For Ba2CuTeSe6 (I4/m), the pressure that brings the density to 5.50 g/cm³ within 0.01 g/cm³ was sought through calculations with r2SCAN in VASP. The settings available for the runs are limited to 0, 0.5, 1 and 1.5 GPa.

The calculation at 0 GPa, the first of the series, gave 5.43 g/cm³. The result up to this point was too low. This, together with the fact that pressure raises the density, led to 1 GPa being calculated next, and 5.56 g/cm³ was obtained. A straight line through the last two runs reaches the target at about 0.54 GPa. The nearest available setting, 0.5 GPa, gave 5.49 g/cm³. This result is within the tolerance, so the search was concluded.

The table below gives every run in the sequence in which it was carried out.

| pressure (GPa) | density (g/cm³) |
|---|---|
| 0 | 5.43 |
| 1 | 5.56 |
| 0.5 | 5.49 |